The volume per atom of SiC (zinc blende) should reach 10.3 Å³ within 0.6 Å³. The share of C replaced by Ge is varied to find the point. Method: PBE, program: CP2K 2026.2. The choice is limited to 0, 25, 50, 75 and 100 %. Runs at other settings are not possible.

The search starts at 50 %, which gives 15.4 Å³. The value lies above the target. A second run at 75 % should show the direction. It gives 18.6 Å³. A straight line through the last two runs reaches the target at about 10 %. The nearest available setting is 0 %. It gives 10.5 Å³. This lies within the tolerance. The search ends.